Screening films that contain tin for a specified ionisation energy

A crystal with an ionisation energy of 4.218 eV, within 0.040 eV, was sought among 11 films that contain tin. The ionisation energy was calculated for one candidate after another with PBE in GPAW. The table below gives the band gap for each candidate, as obtained in earlier calculations.

\begin{tabular}{lrrr}
\hline
candidate & crystal structure & film & band gap (eV) \\
\hline
Si2Sn(100) & I-4m2 & 4.1 Å, H-capped & 1.33 \\
Si2Ge2SnC(010) & Cm & 3.7 Å & 0.74 \\
GeSn2C(11-20) & R3m & 7.9 Å & 0.18 \\
Ge2SnTe2S(010) & Cm & 6.3 Å & 0.56 \\
Ge2Sn2Te3Se(010) & Cm & 6.5 Å & 0.64 \\
Si2Ge3Sn(11-20) & P3m1 & 6.1 Å, H-capped & 1.36 \\
Cd2SnF6(100) & I4/mmm & 5.9 Å & 1.67 \\
Ge2Sn(010) & Imm2 & 6.4 Å, H-capped & 0.74 \\
Si6SnC(11-20) & R3m & 3.8 Å & 0.18 \\
HfSnO4(010) & Pnc2 & 9.8 Å & 2.31 \\
MgSnN2(11-20) & P3m1 & 3.5 Å & 1.24 \\
\hline
\end{tabular}

The candidates were chosen with the help of earlier results for films that contain tin, in which a larger band gap mostly goes together with a higher ionisation energy. The first candidate taken was Ge2SnTe2S(010), and its ionisation energy came out as 4.767 eV. The result exceeded the target, and GeSn2C(11-20), whose band gap was 0.18 eV, was chosen for its smaller band gap. It gave 4.211 eV. The tolerance is met, so this is the crystal that was being looked for.